Which of 10 crystals that contain lead comes to a shear modulus of 67.1 GPa, within 2.0 GPa, is found by calculating the candidates one after another with vdW-DF-C09 in SIESTA 5.4.2.

The table below gives the formation energy for each candidate, taken from earlier calculations.

```
candidate                  formation energy (eV/atom)
BaPbO3 (cubic perovskite)                      −2.005
Ba3Al2Pb2 (Immm)                               −0.537
Sr2PbO4 (I4/mmm)                               −2.212
PdPb2 (I4/mmm)                                 −0.142
Ag2PbS2 (P-3m1)                                −0.370
CdPbSeS (R3m)                                  −0.608
TaPb2BiO6 (Pmna)                               −1.857
PbTiO3 (cubic perovskite)                      −2.603
SnPbO2 (P4/nmm)                                −1.295
GePb3C2 (Imm2)                                  1.177
```

For crystals that contain lead, earlier results suggest a useful rule: where the formation energy is higher, the shear modulus is mostly lower. This helps decide which candidate to try.

The first candidate is GePb3C2, whose shear modulus comes out at 27.6 GPa. The result is below the target. Turning to a crystal with a lower formation energy, we pick Ag2PbS2 (−0.370 eV/atom) and get 20.6 GPa. Contrary to what the formation energy suggested, Ag2PbS2 takes the result further from the target. The rule of thumb has its limits, and we carry on. Since the value falls short, the search moves to BaPbO3, whose formation energy of −2.005 eV/atom is lower. It gives 67.5 GPa. The target of 67.1 GPa has now been reached closely enough, and this crystal ends the search after three runs.